Calculations with GFN1-xTB in tblite 0.8.0 serve to find the biaxial strain in its plane at which the mean nearest-neighbour distance of PtSeS (single layer) equals 2.464 Å within 0.001 Å. No settings other than 0, +1.2, +2.4 and +4.8 % were accessible to the calculations.

At 0 %, the first run yields 2.458 Å. The value so far is too low. Since stretching a crystal usually moves its atoms apart, the next setting is +1.2 %, which gives 2.464 Å. This falls within the tolerance, which concludes the search.